We want the biaxial strain in the (100) plane at which the volume per atom of RbLaIrO4 (I4mm) comes to 14.977 Å³, give or take 0.020 Å³, and we are finding it with MACE-MPA-0 in MACE 0.3.16. For now, the set of settings we can run is limited to -1, 0, +1 and +2 %.

Starting from 0 %, we get 14.669 Å³. Our current value is too low, and stretching a crystal usually gives it more volume. That tells us which side to search, so the next setting was +1 %, giving 14.818 Å³. A straight line through the last two runs reaches the target at about +2.1 %. The nearest setting we can use is +2 %, which gives 14.979 Å³. That result falls inside the tolerance, which completes the search.